Finding the strain along [1-100] under uniaxial stress at which Co2AgPd (P-6m2) reaches a target volume per atom

The question here is the strain along [1-100] under uniaxial stress at which the volume per atom of Co2AgPd (P-6m2) comes to 13.691 Å³, within 0.006 Å³. It is answered by calculations with EAM in LAMMPS. Calculations can be done at -1.6, -0.8, 0, +0.8 and +1.6 % and at no other setting.

The search begins at 0 %, with a result of 13.724 Å³. It is known that stretching a crystal usually gives it more volume. With the current value too high, the search continues at −1.6 %, which yields 13.666 Å³. A straight line through the two latest results crosses the target near −0.91 %. The closest available setting is −0.8 %, and it yields 13.695 Å³. With this value the target of 13.691 Å³ is met, and no further run is needed.